### Screening crystals that contain phosphorus for a chosen volume per atom

Let's find a crystal among 11 crystals that contain phosphorus whose volume per atom is 18.4 Å³, within 0.4 Å³. We run VASP with r2SCAN on one candidate at a time.

We don't have to calculate the mean atomic mass. It is already known for all candidates:

<table>
<tr><th>candidate</th><th>structure</th><th>mean atomic mass (u)</th></tr>
<tr><td>Ga5BP2N4</td><td>P3m1</td><td>39.8</td></tr>
<tr><td>Al2Ga4AsP5</td><td>P1</td><td>46.9</td></tr>
<tr><td>Al8In2Sb2As3P5</td><td>Cm</td><td>53.4</td></tr>
<tr><td>Ga2InP3</td><td>P6_3mc</td><td>57.9</td></tr>
<tr><td>CuP2</td><td>P2_1/c</td><td>41.8</td></tr>
<tr><td>AlIn2P3</td><td>I-4m2</td><td>58.3</td></tr>
<tr><td>In3BiP2</td><td>I-4m2</td><td>102.6</td></tr>
<tr><td>Al3SbPN</td><td>Cm</td><td>41.3</td></tr>
<tr><td>Sr2ZrHfP4</td><td>P2/m</td><td>71.1</td></tr>
<tr><td>ZnIn2SnP4</td><td>Pmm2</td><td>67.2</td></tr>
<tr><td>AlIn3As2P2</td><td>Cmm2</td><td>72.9</td></tr>
</table>

We can use a trend from earlier results: among crystals that contain phosphorus, the mean atomic mass and the volume per atom mostly rise together. So when the volume per atom should be larger, we pick a candidate whose mean atomic mass is higher.

Our first choice is AlIn3As2P2, and we get 25.6 Å³.

Too high. Al3SbPN, whose mean atomic mass is 41.3 u, is lower in mean atomic mass and gives 18.6 Å³.

Al3SbPN meets the target with 18.6 Å³. That took two runs.